I need the biaxial strain in the (11-20) plane at which SiC (wurtzite) has an electronic permittivity of 6.677, with a tolerance of 0.007. To find it I ran r2SCAN calculations in the unnamed plane-wave code at several settings. Only the following settings can be run: 0, +0.8, +1.6 and +2.4 %.

A first calculation at 0 % yields 6.587.

I began at one end of the available settings. The value was too low, so the only settings left to try were on one side, and I continued with +1.6 %. It gave 6.676.

That is within tolerance, so I stopped there.